Finding the right share of Nb replaced by Ti for a chosen mean nearest-neighbour distance in Nb (bcc)

For Nb (bcc), the aim is a mean nearest-neighbour distance of 2.866 Å, within 0.003 Å. The question is what share of Nb replaced by Ti gets there, and PBE calculations in VASP answer it. Not every setting is open to calculation. Runs can be carried out at 0, 25, 50, 75 and 100 % only.

The search opens at 75 %, with a result of 2.825 Å. With the value too low and no direction yet known, the next calculation goes to 50 %. It returns 2.826 Å. Closer, but not close enough. Pushing on to 25 % gives 2.848 Å. Drawing a straight line through the last two results points to roughly 5 %. The closest setting on offer, 0 %, yields 2.865 Å. This lands close enough to the target of 2.866 Å, and the search stops there.